The search covers 12 crystals that contain zinc. For each candidate, VASP calculates the minimum direct gap with r2SCAN+rVV10. The target is 2.908 eV, with a tolerance of 0.100 eV. PBEsol was used for an earlier relaxation of the crystal structures. The mean atomic mass of every candidate is already known and is listed below.

<table>
<tr><th>candidate</th><th>structure</th><th>mean atomic mass (u)</th></tr>
<tr><td>MgZn2O3</td><td>I-4m2</td><td>34</td></tr>
<tr><td>MgZnO2</td><td>I4_1/amd</td><td>30</td></tr>
<tr><td>Zn4TeSe2S</td><td>Pm</td><td>72</td></tr>
<tr><td>MgZnH2F2</td><td>Cmmm</td><td>22</td></tr>
<tr><td>ScZnGaO4</td><td>R3m</td><td>35</td></tr>
<tr><td>Mg3ZnSn2O8</td><td>R-3m</td><td>36</td></tr>
<tr><td>ZnCdH2F2</td><td>Cmmm</td><td>36</td></tr>
<tr><td>ScZnAlO4</td><td>R3m</td><td>29</td></tr>
<tr><td>Mg2Zn3O5</td><td>Imm2</td><td>32</td></tr>
<tr><td>MgZnO2</td><td>Pmc2_1</td><td>30</td></tr>
<tr><td>Zn4CdSe5</td><td>R3m</td><td>77</td></tr>
<tr><td>ZnAlInO4</td><td>R3m</td><td>39</td></tr>
</table>

Among crystals that contain zinc, a higher mean atomic mass mostly goes with a smaller minimum direct gap. The search uses this to choose the next candidate. The search starts with ScZnAlO4. The result is 3.778 eV. This result is too high. The next candidate therefore has a higher mean atomic mass. It is ZnAlInO4, with a mean atomic mass of 39 u. Its result is 2.361 eV. Fitting a straight line to the last two results gives a mean atomic mass of about 35 u. Of the candidates left, ScZnGaO4 is closest, with 35 u. It yields 2.875 eV. The sought crystal has been found. No further candidates are checked.